We ask at which strain along [010] under uniaxial stress the effective hole mass of V2ZnO6 (C2/m) reaches 1.26 mₑ, within 0.01 mₑ, and answer with r2SCAN calculations in VASP 6.6.1. We restrict the search to -3.6, -2.4, -1.2 and 0 %, since these are the only settings at which a run is possible.

A first calculation at -2.4 % gives 1.31 mₑ. The result is above the target. To find the direction, we run at -1.2 % as well, and obtain 1.28 mₑ. The last two runs, joined by a straight line, put the target at about -0.4 %. We take 0 % as the nearest setting and find 1.26 mₑ. With this value inside the tolerance, the search is complete after three runs.